Finding the share of Ge replaced by Si that gives VMoGe4 (Cmme) a chosen lattice parameter b

The goal here is to find the share of Ge replaced by Si at which VMoGe4 (Cmme) has a lattice parameter b of 7.8536 Å, within 0.0200 Å. We answer this with BEEF-vdW, using VASP. The runs can only be made at the following settings: 0, 25, 50, 87.5 and 100 %.

The first run, at 25 %, gives 8.1815 Å.

This is too high, and a single run does not show which way to go. So a second run is made at 50 %. It gives 8.0745 Å.

The last step went the right way but not far enough. The next run goes further, to 87.5 %, and gives 7.8901 Å.

The last two runs define a straight line, which crosses the target at about 95 %. At 100 %, the nearest available setting, the result is 7.8410 Å.

Since this is close enough to 7.8536 Å, the search is complete.